Which of 10 crystals of four elements has a formation energy of −2.0324 eV/atom, within 0.1000 eV/atom? We calculate the formation energy one candidate at a time with r2SCAN in VASP.

Earlier calculations give the mean nearest-neighbour distance of each candidate, listed below.

| candidate | structure | mean nearest-neighbour distance (Å) |
|---|---|---|
| TiNbSiGe | Pmm2 | 2.60 |
| Cd2SiSnAs4 | Aem2 | 2.45 |
| CaFePF | P4/nmm | 2.25 |
| AlTlAsP | Pmm2 | 2.47 |
| Zr4Ag4Si3Ge5 | I4mm | 2.72 |
| Ti3VSi2Ge2 | Pm | 2.50 |
| LaYCu2O4 | P2/m | 1.94 |
| Hf3Nb5C2N6 | Amm2 | 2.20 |
| TaNb2VO10 | Cm | 1.86 |
| Ba2TaBiO6 | Pmm2 | 2.13 |

Earlier results for crystals of four elements show that those with a larger mean nearest-neighbour distance mostly have a higher formation energy, which helps choose where to look next.

First up is Ti3VSi2Ge2, with a formation energy of −0.5957 eV/atom. The result is too high, so the next mean nearest-neighbour distance should be smaller. Ba2TaBiO6 has 2.13 Å. It gives −2.6852 eV/atom. The linear estimate from the last two results is a mean nearest-neighbour distance of about 2.25 Å. We take CaFePF, at 2.25 Å the nearest one left, and get −2.0468 eV/atom. This crystal meets the requirement, which finishes the search after three runs.